Search among films with (110) faces for a target ionisation energy

Goal: among 8 films with (110) faces, a crystal with an ionisation energy of 7.96 eV (within 0.10 eV). Each candidate was run singly with PBE+D3 in SIESTA 5.4.2. Geometry: relaxed with PBE prior to the calculations recorded here. The band gap of each candidate was already known from earlier calculations:

```
candidate        crystal structure    film  band gap (eV)
Mg2As2O7(110)                 C2/m  10.4 Å           3.19
SiGeO4(110)                 C222_1   5.1 Å           4.13
GaP(110)               zinc blende   9.7 Å           1.04
GeSnO4(110)                 I4_1md   9.4 Å           1.37
Na2LiGaAs2(110)               Cmce  13.9 Å           0.71
In2Si2O7(110)                 C2/m   5.2 Å           1.80
SiO2(110)                   rutile  12.0 Å           3.81
ZnGeP2(110)                  I-42d   5.8 Å           0.32
```

Earlier results for films with (110) faces showed that those with a larger band gap mostly had a higher ionisation energy. This guided the choice of candidates.

Run 1 was on SiGeO4(110). The ionisation energy came to 8.37 eV. To bring the value down toward the target, a smaller band gap was tried: SiO2(110), at 3.81 eV, which gave 7.99 eV. That matched the target of 7.96 eV within the tolerance, and the search among crystals stopped here.